### Finding a target minimum direct gap among crystals of space group P3m1 that contain phosphorus

This search goes through 11 crystals of space group P3m1 that contain phosphorus until one reaches a minimum direct gap of 0.64 eV within 0.06 eV. Calculations use PBE in CP2K 2026.2, one candidate at a time. Known values of formation energy from earlier calculations are collected here for all candidates.

\begin{tabular}{lr}
\hline
candidate & formation energy (eV/atom) \\
\hline
Ga6As5P & -0.34 \\
YGa7P8 & -0.49 \\
Al2AsP & -0.58 \\
Al3AsP2 & -0.60 \\
YGaP2 & -0.66 \\
InBSbP & 0.15 \\
AlIn2P3 & -0.37 \\
AlIn5P6 & -0.30 \\
Al2InSbP2 & -0.34 \\
GaBP2 & -0.16 \\
CsAu3PCl & -0.39 \\
\hline
\end{tabular}

The choice of candidate follows a trend seen in earlier results for crystals of space group P3m1 that contain phosphorus: a higher formation energy mostly comes with a smaller minimum direct gap. The search begins with Al3AsP2, whose minimum direct gap is 2.34 eV. The result is above the target. We move to a higher formation energy and try InBSbP (0.15 eV/atom), which gives 0.47 eV. That is too low, so a crystal with a lower formation energy comes next: AlIn5P6, with a formation energy of -0.30 eV/atom. It gives 0.68 eV. The search therefore ends here, with this crystal as the one sought.